At which pressure does the density of MnNiSb (half-Heusler) reach 8.35 g/cm³, within 0.05 g/cm³? Calculations with PBEsol in Quantum ESPRESSO answer this. The available settings are limited to 0, 5, 10, 15 and 20 GPa.

At 20 GPa the result is 8.93 g/cm³. The current value is too high. It is known that pressure raises the density. The next setting is therefore 15 GPa, giving 8.71 g/cm³.

A straight line through the last two runs reaches the target at about 6.8 GPa. The nearest available setting, 5 GPa, gives 8.23 g/cm³. Between 5 GPa and 15 GPa the target is crossed. The run at 10 GPa gives 8.48 g/cm³. No setting meets the tolerance. The target of 8.35 g/cm³ lies between the results for the neighbouring settings 5 GPa and 10 GPa, but neither is close enough. The closer is 5 GPa, with 8.23 g/cm³. A straight line between the two reaches the target at about 7.4 GPa.